The surface energy of 10 films with (11-20) faces is not yet known. One with 0.82 J/m², within 0.08 J/m², is wanted. They are calculated one at a time with SevenNet-l3i5 in SevenNet 0.13.0. Earlier calculations provide the mean nearest-neighbour distance of every candidate. The table shows them.

```
candidate	crystal structure	film	mean nearest-neighbour distance (Å)
Li2HfF6(11-20)	P-31m	7.5 Å	1.92
AlGaO3(11-20)	R3c	9.7 Å	1.87
Al2AsP(11-20)	P3m1	7.8 Å	2.37
LiAlO2(11-20)	R-3m	8.5 Å	1.89
FeNiPt(11-20)	P3m1	5.3 Å	2.39
Fe3Co2Ni(11-20)	P-3m1	4.0 Å	2.33
ZrWC(11-20)	P3m1	4.7 Å	2.12
HfTiCN(11-20)	R3m	4.7 Å	2.10
Al3CuIr(11-20)	P3m1	4.2 Å	2.48
Mn2BiSb(11-20)	P-6m2	8.4 Å	2.73
```

Among films with (11-20) faces, those with a larger mean nearest-neighbour distance mostly have a lower surface energy. Earlier results show this. The search uses it.

1. First comes Al3CuIr(11-20), with a surface energy of 1.43 J/m².
2. This is above the target. A candidate with a larger mean nearest-neighbour distance is needed, and Mn2BiSb(11-20) (2.73 Å) is chosen. It gives 0.80 J/m².

Its value meets the target of 0.82 J/m². This is the crystal that was looked for.